### Transverse speed of sound among crystals of space group P-43m

We look among 8 crystals of space group P-43m for one with a transverse speed of sound of 2.670 km/s, within 0.090 km/s. Each candidate is calculated separately with MACE-MPA-0 in MACE. From earlier calculations we have the following values of mean nearest-neighbour distance for the candidates.

```
candidate   mean nearest-neighbour distance (Å)
AlIn3N4                                   2.022
AlGa7Pt4                                  2.591
Al4PN3                                    1.988
Li3NbS4                                   2.393
Ga3In5Pd4                                 2.720
Zn4TeSe3                                  2.528
Li4Mg4As3P                                2.645
In4PN3                                    2.244
```

Previous results for crystals of space group P-43m indicate that the transverse speed of sound is mostly lower when the mean nearest-neighbour distance is larger. That helps us choose among the candidates. For AlIn3N4, the first crystal we calculate, the transverse speed of sound is 3.088 km/s. The value exceeds the target. Next is Li3NbS4, with a larger mean nearest-neighbour distance, namely 2.393 Å. The calculation gives 2.270 km/s. A straight line through the last two results puts the target at a mean nearest-neighbour distance of about 2.212 Å. Of the crystals left, In4PN3 comes nearest (2.244 Å), and it gives 2.466 km/s. After three runs, we can close the search without a hit. The results and the guiding rule place the wanted mean nearest-neighbour distance between 2.022 Å and 2.244 Å, and no remaining candidate lies there. The nearest value we found belongs to In4PN3, with 2.466 km/s.